### The biaxial strain in the (0001) plane required for a given volume per atom of Sc3Al2N5 (R-3m)

For Sc3Al2N5 (R-3m), the biaxial strain in the (0001) plane is sought at which the volume per atom equals 10.14 Å³, within 0.03 Å³. Calculations with PET-OMAD-S+D3(BJ), carried out in UPET, provide the answer. Only the settings -1.2, 0, +1.2 and +2.4 % are accessible to calculation.

At 0 %, the starting point, the result is 9.77 Å³.

The value obtained so far is too low. Since stretching a crystal usually gives it more volume, the next run is made at +2.4 %, which gives 10.14 Å³.

This value lies within the tolerance, so no further runs are needed.